This entry determines, by calculations with rigid-ion Morse in LAMMPS, the biaxial strain in the (001) plane that brings the density of Si3GeO8 (C2/m) to 4.53 g/cm³ within 0.01 g/cm³. Calculations are available at the following settings only: 0, +0.8, +1.6 and +2.4 %.

The initial run is made at 0 % and gives 4.58 g/cm³. The last value was too high, and stretching a crystal usually lowers its density. Accordingly, +1.6 % is tried next and yields 4.49 g/cm³. Drawing a straight line through the two latest results gives roughly +0.89 %. The run is made at +0.8 %, the nearest available, and returns 4.54 g/cm³. The target of 4.53 g/cm³ is met at +0.8 %, with 4.54 g/cm³, after three runs.